**The volume per atom of crystals of three elements and the search for a target value**

The aim is to find, among 13 crystals of three elements, a crystal whose volume per atom is 12.63 Å³ within 0.60 Å³. Each candidate is calculated in turn with PBE in Quantum ESPRESSO 7.5. Already available for each candidate is its mean atomic mass, as follows.

| candidate | mean atomic mass (u) |
|---|---|
| Y3Sc4N7 (C2/m) | 38.90 |
| HfSi7C8 (P3m1) | 29.45 |
| NaNbSe2 (P6_3/mmc) | 68.46 |
| CuAsSe2 (R3m) | 74.10 |
| NiPtRu2 (P2/m) | 113.98 |
| VBC2 (R3m) | 21.44 |
| LiZnAs (half-Heusler) | 49.08 |
| TiVO3 (R3c) | 29.36 |
| Zr3NbN4 (P-6m2) | 52.83 |
| Nb3CN2 (Pmmn) | 53.12 |
| NbGe2Sn (P-4m2) | 89.22 |
| KNbH3 (cubic perovskite) | 27.01 |
| AlMo6Sn (Pm-3) | 90.17 |

Among crystals of three elements, a higher mean atomic mass mostly goes with a larger volume per atom, according to earlier results. The choice of candidate follows this.

1. First up is CuAsSe2, with a result of 24.48 Å³.
2. Since the value is too high, VBC2 follows, with its lower mean atomic mass of 21.44 u. The result is 8.97 Å³.
3. By a straight line through the last two results, the target lies at a mean atomic mass of roughly 33.87 u. Next is HfSi7C8 (29.45 u), with a result of 11.18 Å³.
4. A straight line through the last two results puts the target at a mean atomic mass of about 34.71 u. Of those left, Y3Sc4N7 comes nearest (38.90 u), and it gives 12.90 Å³.

This crystal meets the target within the tolerance, which ends the search.